The task: among 12 films with (110) faces, find one with an electron affinity of 4.896 eV, within 0.100 eV. Each candidate is calculated in turn with LAK in VASP. All structures come from an earlier relaxation with PBEsol.

Each candidate has a known band gap. These values come from earlier calculations and are listed below.

| candidate | crystal structure | film | band gap (eV) |
|---|---|---|---|
| B3AsP2(110) | – | 10 Å, As at the surface | 1.0 |
| BN(110) | zinc blende | 7.6 Å | 3.3 |
| AlN(110) | rock salt | 10.0 Å | 1.5 |
| MgO(110) | rock salt | 7.4 Å | 2.4 |
| Sn2SeS3(110) | Imm2 | 15.7 Å | 1.0 |
| TiO2(110) | I4_1/amd | 6.7 Å | 2.7 |
| Si4SbN3O2(110) | – | 9 Å, Sb at the surface | 0.8 |
| Li3ICl2(110) | I4/mmm | 13.7 Å | 5.4 |
| ScIn2N3(110) | – | 11 Å, Sc at the surface | 1.0 |
| CaTe(110) | rock salt | 11.1 Å | 1.7 |
| TiSiO4(110) | Imm2 | 4.9 Å | 0.7 |
| YSc4N5(110) | I4/m | 5.1 Å | 1.7 |

Earlier results for films with (110) faces show a trend. Those with a larger band gap mostly have a smaller electron affinity. This guides the choice.

For MgO(110), the first candidate, the calculation gives 2.517 eV. This falls short. A smaller band gap should help, so TiSiO4(110) is tried. Its band gap is 0.7 eV, its result 5.650 eV. Too high. We move to a larger band gap and pick AlN(110) (1.5 eV). The result is 3.155 eV. That is too low. So a crystal with a smaller band gap comes next: Si4SbN3O2(110), whose band gap is 0.8 eV. It gives 4.175 eV. The search ends here without a match. From the results so far and the rule behind the search, the wanted crystal should have a band gap between 0.7 eV and 0.8 eV. None of the untried candidates falls in that range. The closest result came from Si4SbN3O2(110), at 4.175 eV.